For PdSe2 (Pa-3), runs with PBEsol in GPAW were used to locate the strain along [111] under uniaxial stress that gives a volume per atom of 19.28 Å³ ± 0.01 Å³. The search is restricted to the computed settings, namely -3, -2, -1 and 0 %.

The search begins at 0 %, where the result is 19.43 Å³. As stretching a crystal usually gives it more volume, and the value obtained so far was too high, the search continued with -1 %. The result was 19.38 Å³. A linear estimate from the last two results places the target near -3.0 %. The closest setting, -3 %, gives 19.28 Å³. With this result the target of 19.28 Å³ is met within the tolerance, and the search ends.

All of the runs described in this section appear in the table below, ordered as they were performed.

| strain (%) | volume per atom (Å³) |
|---|---|
| 0 | 19.43 |
| -1 | 19.38 |
| -3 | 19.28 |